For Zr2Pb2N3F3 (Pmmm), the pressure is varied until the lattice parameter b equals 4.1799 Å within 0.0060 Å. Each run is a PBEsol calculation in SIESTA. Only the settings 0, 5, 10 and 15 GPa can be run.

The search starts at 0 GPa, which gives 4.2250 Å. Status: too high. Because pressure usually shortens the lattice parameters, the search moves to 5 GPa, which yields 4.1807 Å. The target of 4.1799 Å is met within tolerance, and the search stops here.